The study searches 12 crystals with the zinc-blende structure for one with a maximum zone-centre phonon frequency without LO shift of 529.3 cm⁻¹, within 20.0 cm⁻¹. We compute the maximum zone-centre phonon frequency without LO shift for one candidate after another, using PBE in the unnamed plane-wave code. Earlier calculations give the bulk modulus of each candidate, as the table lists.

<table>
<tr><th>candidate</th><th>bulk modulus (GPa)</th></tr>
<tr><td>InSb</td><td>36.70</td></tr>
<tr><td>SiC</td><td>212.71</td></tr>
<tr><td>InAs</td><td>48.43</td></tr>
<tr><td>GaAs</td><td>60.54</td></tr>
<tr><td>GeSn</td><td>45.39</td></tr>
<tr><td>ZnO</td><td>129.10</td></tr>
<tr><td>GaSb</td><td>44.74</td></tr>
<tr><td>InN</td><td>121.49</td></tr>
<tr><td>CdTe</td><td>35.14</td></tr>
<tr><td>GaN</td><td>172.04</td></tr>
<tr><td>InP</td><td>59.52</td></tr>
<tr><td>HgSe</td><td>42.55</td></tr>
</table>

The search draws on earlier results for crystals with the zinc-blende structure, in which the maximum zone-centre phonon frequency without LO shift is mostly higher where the bulk modulus is higher.

1. For GaAs, the first candidate, we obtain a maximum zone-centre phonon frequency without LO shift of 252.0 cm⁻¹.
2. Since the value lies below the target, we choose a higher bulk modulus and calculate GaN (172.04 GPa), which gives 516.3 cm⁻¹.

With this result the search finds its crystal and stops after two runs.